This search goes through 12 mercury-doped crystals to find one whose substitution energy is 1.50 eV, within 0.30 eV. Candidates are run one at a time with MACE-MPA-0 in MACE. Earlier calculations have already provided the change in volume per atom of these candidates. They are listed here.

| candidate | crystal structure | defect | change in volume (%) |
|---|---|---|---|
| LaIn5Ir | P4/mmm | Hg-doped, cell of 28 atoms | -0.2 |
| Ba3Na2SrLi2H12 | P-4m2 | Hg-doped, cell of 40 atoms | 3.2 |
| MgAlInO4 | R3m | Hg-doped, cell of 28 atoms | 4.8 |
| LuCu2O4 | I4_1/a | Hg-doped, cell of 28 atoms | 3.6 |
| LaInCu2O4 | C2/m | Hg-doped, cell of 32 atoms | 2.2 |
| ScGa2InO6 | R3 | Hg-doped, cell of 40 atoms | 1.0 |
| La2AlGaO6 | R-3 | Hg-doped, cell of 40 atoms | 4.1 |
| CaAl2O4 | P2_1/m | Hg-doped, cell of 56 atoms | 3.5 |
| In2AsN | R3m | Hg-doped, cell of 28 atoms | 0.5 |
| GaCuSe2 | I-42d | Hg-doped, cell of 32 atoms | 2.5 |
| Al2GaN3 | P3m1 | Hg-doped, cell of 48 atoms | 1.7 |
| AlGaO3 | R3c | Hg-doped, cell of 40 atoms | 2.9 |

The search is guided by a trend seen in earlier results for mercury-doped crystals. Those with a larger change in volume per atom mostly also have a higher substitution energy. Our first calculation, for Hg-doped LaInCu2O4, gives a substitution energy of 2.64 eV. That is too high, so the next candidate has a smaller change in volume per atom: Hg-doped Al2GaN3, with 1.7 %. It gives 6.72 eV. Here the rule of thumb fails: the result for Hg-doped Al2GaN3 lies further from the target. The change in volume per atom is only part of the picture, and the search continues. Since the value is too high, we pick Hg-doped LaIn5Ir, whose change in volume per atom is smaller at -0.2 %. The calculation gives 0.24 eV. From a straight line through the last two points, the target should lie near a change in volume per atom of 0.2 %. Among the remaining candidates, Hg-doped In2AsN (0.5 %) is closest, and it yields 1.31 eV. This crystal therefore meets the target of 1.50 eV, and the search is complete after four runs.